# Lattice parameter a of HfSnSe2S2 (single layer) as a function of share of S replaced by Te

Using PET-OMat-S in UPET 0.3.1, runs at several settings of the share of S replaced by Te are made until the lattice parameter a of HfSnSe2S2 (single layer) lies within 0.007 Å of 3.752 Å. The available settings are limited to 0, 25, 50, 75 and 100 %.

We start at 50 %, which gives 3.828 Å. This is too high, and one run does not show in which direction to go, so a second run is made at 100 %. It gives 3.865 Å. The last step went in the wrong direction, so the next run is at 25 %, on the other side. It gives 3.753 Å. With this result inside the tolerance, the search is complete after three runs.